### The pressure at which Zr3HfO8 (Cmmm) reaches a target lattice parameter c

Using PBEsol in VASP, we look for the pressure at which the lattice parameter c of Zr3HfO8 (Cmmm) comes to 3.557 Å, with a tolerance of 0.001 Å. The calculations are possible at 0, 2, 4 and 6 GPa and at no other setting.

We begin with a run at 2 GPa, which gives 3.566 Å.

So far the result is too high. We know that pressure usually shortens the lattice parameters. This points to 4 GPa, which yields 3.557 Å. This meets the target of 3.557 Å within the tolerance, and the search finishes after two runs.